A crystal with a mean nearest-neighbour distance of 1.83 Å, within 0.02 Å, was searched for among 11 crystals that contain nitrogen. To this end, the mean nearest-neighbour distance was computed with MACE, using MACE-MPA-0, for one candidate at a time. The following table gives the known mean atomic mass for each candidate.

| candidate | structure | mean atomic mass (u) |
|---|---|---|
| Ge2SnN4 | Pm | 45.7 |
| TiNbW3N5 | P3m1 | 76.2 |
| Sc4InN5 | C2/m | 36.5 |
| YScInN3 | Pmmm | 48.5 |
| Zr2Ti3N5 | I4/mmm | 39.6 |
| W2N | rutile | 127.2 |
| AlGaIn2N4 | I-4 | 47.8 |
| YSc3In2P2N4 | C2/m | 47.6 |
| Al3In3B2N8 | P3m1 | 34.9 |
| Al3B3Sb2PN3 | P31m | 35.8 |
| Sc3Ga2InN6 | R3 | 39.4 |

The choice of the next candidate was based on earlier results for crystals that contain nitrogen, according to which a higher mean atomic mass is mostly accompanied by a larger mean nearest-neighbour distance. A value of 2.07 Å was obtained for the first candidate, W2N. Since the value exceeded the target, TiNbW3N5, with a lower mean atomic mass of 76.2 u, was calculated next, yielding 2.15 Å. Contrary to expectation, the value obtained for TiNbW3N5 lies further from the target, showing that the mean atomic mass alone does not govern the outcome. The search was continued. As the value was too high, Al3In3B2N8 was taken next because of its lower mean atomic mass of 34.9 u. A value of 1.82 Å was obtained. This crystal is therefore the one that was sought, and the search was ended.